## Target film height for ScTeCl (single layer), varying the strain along a shortest lattice vector under uniaxial stress

The question is at which strain along a shortest lattice vector under uniaxial stress the film height of ScTeCl (single layer) comes to 5.640 Å, within 0.004 Å. It is settled by PET-OMAD-S calculations run in UPET 0.3.1. We can run at -2, -1, 0, +1 and +2 %, nothing in between.

Starting at 0 %: 5.662 Å. Too high. With one point the direction is unknown, so the next run is at -1 %, giving 5.649 Å. A straight line through the last two runs reaches the target at about -1.7 %. The nearest available setting is -2 %, which gives 5.639 Å. This is within the tolerance, so the search ends.